For In8Te6SeS (Cmm2), the pressure is sought at which the lattice parameter a equals 7.0526 Å within 0.0090 Å. The search uses PET-MAD-S 1.6 as implemented in UPET. Runs may be carried out at 0, 1.5, 3 and 4.5 GPa, and at no other settings.

The search begins at 0 GPa, where the value is 7.1376 Å. The value so far is too high. Since pressure usually shortens the lattice parameters, the next setting lies on the side this indicates, and 1.5 GPa gives 7.0535 Å. With this the target of 7.0526 Å is met to within tolerance, and no further runs are needed.